The question is which of 9 crystals that contain magnesium has a minimum direct gap of 0.628 eV, within 0.060 eV. I calculate the minimum direct gap for one candidate at a time with r2SCAN in VASP 6.6.1. All structures used here had first been relaxed with r2SCAN+rVV10. The mean atomic mass is already known for each candidate:

| candidate | structure | mean atomic mass (u) |
|---|---|---|
| Mg2ZnSn3O6 | Pm | 47.18 |
| Mg3GeO4 | Cm | 26.19 |
| MgCd2Sn3O6 | P4mm | 58.44 |
| MgSnO2 | P4/nmm | 43.75 |
| MgPbS2 | P3m1 | 73.91 |
| MgSnSe2 | P4/nmm | 75.24 |
| MgSnS2 | P4/nmm | 51.78 |
| MgZrGe2O5 | P3m1 | 37.86 |
| MgCdPb2O4 | I4mm | 76.89 |

Among crystals that contain magnesium, a higher mean atomic mass has mostly gone with a smaller minimum direct gap in earlier results. I let this guide my choice.

I begin with MgSnS2 and obtain a minimum direct gap of 1.214 eV. The last value is too high. I continue with MgCd2Sn3O6, whose mean atomic mass of 58.44 u is higher, and get 0.827 eV. Too high. The next candidate has a higher mean atomic mass: MgPbS2 (73.91 u). The result is 1.818 eV. The result for MgPbS2 went against the expected direction, so the mean atomic mass is not all that matters. I carry on with the search. Since the result exceeds the target, I choose MgCdPb2O4, with a higher mean atomic mass of 76.89 u. It yields 0.607 eV. This is the crystal sought. The search is complete.